# Picking a crystal by its volume per atom from crystals of space group P3m1

Suppose we need a volume per atom of 22.47 Å³, within 0.50 Å³, and have 10 crystals of space group P3m1 to choose from. Using r2SCAN+D3(BJ) in VASP 6.6.1, we calculate the volume per atom of one candidate after another.

The mean atomic mass of every candidate is already known:

```
candidate    mean atomic mass (u)
ScAlSe3                        62
HfPtSe2S2                      99
Hf2SnTe2Se4                   116
TaPI                          113
In2TeSe                       109
MgHg2SnO5                      69
ReW3Se4S4                      98
Sn4SeS7                        65
SiGe2C3                        35
SiGe11                         69
```

Among crystals of space group P3m1, a higher mean atomic mass mostly goes with a larger volume per atom, according to earlier results. This helps us choose.

Starting with SiGe2C3, we get a volume per atom of 11.64 Å³.

This lies below the target. A crystal with a higher mean atomic mass comes next, namely SiGe11 (69 u), and the result is 22.36 Å³.

That is close enough to the target of 22.47 Å³, so this crystal is the answer.